**Setting the strain along [001] under uniaxial stress to reach a wanted uniaxial stress for GaIn2As2P (Cm)**

Let us find the strain along [001] under uniaxial stress at which GaIn2As2P (Cm) reaches a uniaxial stress of 0.48 GPa, to within 0.07 GPa. We try settings one at a time, calculating each with MACE at the MACE-MPA-0 level. For this exercise, a calculation can be done at -1, -0.5, +0.5 and +1 %, but not in between or beyond these values.

Our first try is at +0.5 %, and it comes out at 0.36 GPa. The value so far is too low. Since more stretching needs more tensile stress, the next setting should be +1 %. It gives 0.71 GPa. The search ends without a match. The target of 0.48 GPa falls between +0.5 % and +1 %, two neighbouring settings, and neither is close enough. The better of them is +0.5 %, at 0.36 GPa. A straight line between their results crosses the target at about +0.67 %.